Which of 12 films with (11-20) faces has a surface energy of 0.61 J/m², within 0.08 J/m²? The surface energy is calculated with PET-OMAD-S in UPET for one candidate at a time. The mean nearest-neighbour distance of each candidate is known from earlier calculations:

| candidate | crystal structure | film | mean nearest-neighbour distance (Å) |
|---|---|---|---|
| Al4Sb3As(11-20) | R3m | 8.5 Å | 2.58 |
| PdPtTe2(11-20) | P-3m1 | 6.3 Å | 2.66 |
| Mo2N(11-20) | R-3m | 5.8 Å | 2.01 |
| Si3GeSnC3(11-20) | P3m1 | 8.3 Å | 1.95 |
| AlIn2Sb2As(11-20) | P3m1 | 4.5 Å | 2.61 |
| SiGe4C3(11-20) | P3m1 | 5.0 Å | 1.89 |
| Ba2ScTaS6(11-20) | R-3 | 3.5 Å | 2.49 |
| AlGa3Sb4(11-20) | P3m1 | 4.3 Å | 2.60 |
| TiNbCN(11-20) | P3m1 | 5.9 Å | 2.04 |
| WMoN2(11-20) | P-6m2 | 8.5 Å | 2.10 |
| CdHg4Te4Se(11-20) | R3m | 9.1 Å | 2.72 |
| Ag2PdSn(11-20) | P3m1 | 6.1 Å | 2.66 |

Guide for the choice: in earlier results on films with (11-20) faces, those with a larger mean nearest-neighbour distance mostly had a lower surface energy. First candidate: CdHg4Te4Se(11-20). Its surface energy is 0.16 J/m². That is too low. Next comes a crystal with a smaller mean nearest-neighbour distance: Al4Sb3As(11-20), at 2.58 Å. It gives 0.59 J/m². This crystal matches the target of 0.61 J/m². The search ends after two runs.